Volume per atom of CaSe (rock salt) as a function of pressure

Goal: find the pressure at which CaSe (rock salt) has a volume per atom of 23.5 Å³, within 0.1 Å³. We use PET-OMAD-S calculations in UPET. The data set covers 0, 2, 4 and 6 GPa and no other settings.

First run: at 0 GPa, 25.3 Å³.

The last value was too high. It is known that pressure lowers the volume per atom. The next run therefore uses 4 GPa, and the result is 23.5 Å³. This matches the target of 23.5 Å³ within the tolerance. The search stops after two runs.